**Finding the pressure that gives ReW2MoS8 (P-6m2) a desired change in volume per atom**

We want to find the pressure at which ReW2MoS8 (P-6m2) has a change in volume per atom of -2.97 %, to within 0.10 %, using rev-vdW-DF2 calculations in Quantum ESPRESSO. Calculations are available only at the following settings: 0.5, 1, 1.5 and 2 GPa.

The search opens with a run at 2 GPa, which gives -3.77 %.
The opening run was placed at the edge of the range of settings. Its result fell short of the target, which leaves only the settings on one side to explore. Moving to 1.5 GPa gives -2.97 %.
With that, the target is met within the tolerance, and the search ends.